The question was which of 10 crystals that contain tellurium has a band gap of 1.2 eV, to within 0.1 eV. I calculated the band gap for one candidate at a time with r2SCAN in VASP.

The table below gives the formation energy for each candidate, taken from earlier calculations.

\begin{tabular}{lrr}
\hline
candidate & structure & formation energy (eV/atom) \\
\hline
Zn3Cd2Te3Se2 & Cm & -0.640 \\
Mg4TeSeS2 & Cm & -1.423 \\
LaAsTe & Pnma & -1.518 \\
Mg5ZnTe6 & P-31m & -0.855 \\
Cs2TeICl5 & I4mm & -1.438 \\
Sb2TeS2 & I4/mmm & -0.013 \\
CaMg2CdTe4 & Cm & -1.052 \\
Hg2PbTe2Se & Cm & -0.282 \\
LiIn3P2Te2 & P-4m2 & -0.560 \\
Hg5Te4Se & Imm2 & -0.199 \\
\hline
\end{tabular}

Past results for crystals that contain tellurium show the formation energy and band gap moving in opposite directions for the most part, with a higher formation energy generally meaning a smaller band gap. That shaped the order of the search. For Sb2TeS2, the first candidate, the band gap came out as 0.0 eV. Too low, so I moved to a crystal with a lower formation energy, namely Zn3Cd2Te3Se2 (−0.640 eV/atom), which gave 1.2 eV. So this is the crystal in question, and the search ended after two runs.